**Pressure required for a given Poisson's ratio of Ga2CdS4 (I-4)**

This memo describes a search for the pressure at which Ga2CdS4 (I-4) has a Poisson's ratio of 0.2655, with a tolerance of 0.0030. The calculations use PBEsol in VASP. Calculations are available only at the following settings: 0, 1.5, 3 and 6 GPa.

The search begins at 1.5 GPa, which gives 0.2869.

The value is too high, and one run alone does not indicate the direction of change. A second run at 0 GPa gives 0.2665. This is within the tolerance of the target, and the search ends.